We want to find the pressure at which Y2Br3N (Ibam) has a lattice parameter a of 6.863 Å, give or take 0.009 Å. To get there we run r2SCAN calculations in VASP. The settings we can run are 0, 1.5, 3 and 4.5 GPa, and those are the only ones available to us.

Starting at 0 GPa, we get 6.991 Å. The result is too high. It helps to recall that pressure usually shortens the lattice parameters. Following that, we try 3 GPa, which gives 6.861 Å. This result is close enough to the target of 6.863 Å, which ends the search.